Among 8 single layers, I wanted to find one with an in-plane Young's modulus of 11 N/m, allowing 2 N/m. Rather than calculating all of them, I computed the in-plane Young's modulus with CHGNet 0.3.0 in the chgnet package for one candidate after another. The table below gives the mean nearest-neighbour distance for each candidate, as obtained in earlier calculations.

```
candidate  mean nearest-neighbour distance (Å)
TiTeS                                    2.556
TiTe2                                    2.775
HfTe2                                    2.896
BN                                       1.451
ZrTe2                                    2.923
MoTe2                                    2.719
MoS2                                     2.417
Hf2Te3Se                                 2.770
```

Among single layers, a larger mean nearest-neighbour distance has mostly gone together with a lower in-plane Young's modulus in earlier results, and I let this guide my choice.

1. The search starts with Hf2Te3Se. Its in-plane Young's modulus is 15 N/m.
2. This is too high, so I turned to a crystal with a larger mean nearest-neighbour distance: TiTe2, whose mean nearest-neighbour distance is 2.775 Å. It gives 15 N/m.
3. The result is above the target. Moving to a larger mean nearest-neighbour distance, I took HfTe2, at 2.896 Å, which gives 10 N/m.

The search is over: this is the crystal that meets the target of 11 N/m.